The search looks for the pressure that brings the density of Mg2ZnCdO4 (P3m1) to 4.73 g/cm³ within 0.01 g/cm³, using PET-MAD-S 1.6 calculations in UPET 0.3.1. Calculations can be run at 0, 1.5, 3 and 6 GPa and at no other settings.

The first run, at 1.5 GPa, gives 4.75 g/cm³.

With the value too high, the search moves toward 0 GPa because pressure raises the density. That run gives 4.69 g/cm³.

The search ends without a match: the results for 0 GPa and 1.5 GPa, adjacent settings, lie on either side of 4.73 g/cm³, yet both miss the tolerance. 1.5 GPa comes closest, giving 4.75 g/cm³. Interpolating linearly between them gives about 1.0 GPa.